For AlCu7Ag8 (P3m1), we search for the strain along [11-20] under uniaxial stress that gives a volume per atom of 15.278 Å³, with a tolerance of 0.006 Å³. The calculations use PBE in VASP. Runs can only be done at the following settings: -1.5, -0.75, 0, +0.75 and +1.5 %.

Our starting point is 0 %, with a result of 15.295 Å³. A value that is too high has to be corrected, and because stretching a crystal usually gives it more volume, the correction means going to −1.5 %. That run gives 15.231 Å³.

A linear estimate from the last two runs points to about −0.40 %. We take −0.75 %, the closest available setting, and get 15.266 Å³. Here the search runs out of settings. 15.278 Å³ lies between what −0.75 % and 0 % give, but both results are outside the tolerance. The nearer one comes from −0.75 %, with 15.266 Å³. A straight line between the two results suggests about −0.44 % as the setting that would reach the target.

The table below lists every run described above, in the order in which it was made.

```
strain (%),volume per atom (Å³)
0,15.295
-1.5,15.231
-0.75,15.266
```